Matching a set bulk modulus within a group of crystals that contain titanium

A bulk modulus of 100.66 GPa, within 6.00 GPa, is sought among 12 crystals that contain titanium. Candidates are calculated one after another with PET-OMat-S in UPET. For each candidate, the volume per atom was calculated earlier. These values appear below.

```
candidate      structure  volume per atom (Å³)
HfTi2N3             C2/m                 10.38
TiNi2IrSi8          Cmmm                 14.59
Ti3Ag         Cu3Au type                 17.16
TiV2WO8               P2                 11.04
Ti3Co2Si3           Cmcm                 13.63
TiCrN2             P-3m1                  9.21
NaTiIN               R3m                 18.73
Ti3CdC             Pm-3m                 15.28
Ti5CN4              C2/m                  9.73
Ti4Ta2CrAlC4       P-6m2                 12.76
TiAl3         Cu3Au type                 15.75
TiAs           rock salt                 17.51
```

In crystals that contain titanium, the volume per atom and the bulk modulus mostly move in opposite directions, as earlier results show. Those with a larger volume per atom thus tend to have a lower bulk modulus. This guided the search.

TiV2WO8 is calculated first. Its bulk modulus comes out as 185.03 GPa.

The result is above the target. So the next candidate has a larger volume per atom: Ti3CdC, at 15.28 Å³. It gives 140.74 GPa.

This lies above the target. A larger volume per atom is needed. Ti3Ag has 17.16 Å³ and gives 98.36 GPa.

This crystal is the one sought. The search needed three runs in total.